## Finding the pressure that gives Ge (diamond) a chosen mean nearest-neighbour distance

Using LDA in SIESTA 5.4.2, we look for the pressure that brings the mean nearest-neighbour distance of Ge (diamond) to 2.4455 Å, with a tolerance of 0.0020 Å. The available settings are limited to 0, 1, 2 and 4 GPa.

At 0 GPa, the first calculation yields 2.4559 Å.

Our current value is too high, and pressure usually brings the atoms closer together. The search therefore moves to 2 GPa, which gives 2.4333 Å.

A linear estimate from the last two runs points to about 0.9 GPa. The nearest setting we can use is 1 GPa, and it gives 2.4443 Å.

This lies within the tolerance around the target of 2.4455 Å, and the search stops after three runs.

For reference, here are all of these runs again, in the order they were carried out.

```
pressure (GPa)  mean nearest-neighbour distance (Å)
0                                            2.4559
2                                            2.4333
1                                            2.4443
```